**Looking through films that contain gallium for the right surface energy**

The task here is to pick out, from 14 films that contain gallium, one with a surface energy of 0.63 J/m² to within 0.02 J/m². The surface energy is calculated one crystal after another, using PET-MAD-S 1.6+D3(BJ) in UPET.

We already have the mean nearest-neighbour distance for all candidates from earlier calculations:

| candidate | crystal structure | film | mean nearest-neighbour distance (Å) |
|---|---|---|---|
| AlGa2InSb4(11-20) | P3m1 | 4.4 Å | 2.63 |
| Ga2InSbAs2(11-20) | P3m1 | 8.5 Å | 2.52 |
| Ga5SbAs2P2(11-20) | R3m | 4.1 Å | 2.37 |
| Ga3SbAsP(11-20) | P3m1 | 8.2 Å | 2.42 |
| AlGa3P2N2(010) | Cm | 7.0 Å | 1.99 |
| GaIn2As3(100) | Imm2 | 6.4 Å | 2.51 |
| AgGaS2(110) | I-42d | 6.1 Å | 2.28 |
| Al2GaInO6(10-10) | P-3m1 | 11.0 Å | 1.89 |
| Ga2InAs3(100) | Imm2 | 6.1 Å | 2.47 |
| GaAlAs2(11-20) | P3m1 | 4.0 Å | 2.40 |
| AlGaSbP(11-20) | R3m | 6.2 Å | 2.41 |
| GaAlP2(11-20) | P3m1 | 7.7 Å | 2.32 |
| GaInP2(11-20) | P3m1 | 4.0 Å | 2.35 |
| GaInSb2(11-20) | R3m | 6.8 Å | 2.68 |

Guide for the choice: in earlier results for films that contain gallium, those with a larger mean nearest-neighbour distance mostly have a lower surface energy. The first run is for GaAlAs2(11-20): 0.73 J/m². That's too high, so next is a crystal with a larger mean nearest-neighbour distance: Ga2InAs3(100), at 2.47 Å. It gives 0.80 J/m². Against the rule of thumb, Ga2InAs3(100) moved away from the target. Mean nearest-neighbour distance is a guide, not the whole story. To bring the value down, GaInSb2(11-20) with a larger mean nearest-neighbour distance (2.68 Å) is calculated next: 0.62 J/m². That matches the target of 0.63 J/m², and the search is done after three runs.